## Searching among crystals that contain gallium for a crystal with a chosen minimum direct gap

Calculations at the PW91 level in GPAW 26.7.0 are used here to find, one by one, which of 9 crystals that contain gallium has a minimum direct gap of 3.74 eV, within 0.10 eV. These results rest on structures relaxed earlier with PBE. Known values of mean atomic mass for the candidates are collected below.

| candidate | mean atomic mass (u) |
|---|---|
| Li2AlGaO4 (C2/m) | 21.82 |
| Ga2S3 (R-3c) | 47.13 |
| Ga2PbO4 (Ama2) | 58.66 |
| Al2GaAs2P (P3m1) | 50.75 |
| GaN (wurtzite) | 41.87 |
| GaAlN2 (Pca2_1) | 31.18 |
| AlGaO3 (R-3) | 28.94 |
| YAlGa4N6 (P3m1) | 39.90 |
| AlGaBN3 (P3m1) | 24.92 |

Guiding the choice is a rule from earlier results for crystals that contain gallium: as mean atomic mass rises, minimum direct gap mostly falls.

For the first candidate, Li2AlGaO4, the minimum direct gap comes out at 4.74 eV. Since the result is too high, GaAlN2 is chosen next for its higher mean atomic mass of 31.18 u, and it gives 2.92 eV. From the last two results, a straight line points to a mean atomic mass of about 26.96 u. Closest to that is AlGaO3 (R-3), with 28.94 u, which gives 3.89 eV. After three runs, the search has not found the wanted crystal. The results so far, together with the rule that guided the search, place its mean atomic mass between 28.94 u and 31.18 u, yet none of the untried candidates falls in that range. The closest result came from AlGaO3 (R-3), with 3.89 eV.